I wanted to know at which strain along [1-100] under uniaxial stress the density of GaIn5Se5S (P3m1) reaches 5.61 g/cm³, within 0.01 g/cm³. I answered this with calculations using PBEsol+D3 in GPAW 26.7.0. I can only run the calculation at the following settings: -1.5, 0, +1.5 and +3 %.

The first run, at 0 %, gives 5.57 g/cm³.

So far the value is too low. Since stretching a crystal usually lowers its density, I moved to −1.5 %, which gives 5.60 g/cm³.

I accepted this value, since it lies within the tolerance, and made no further runs.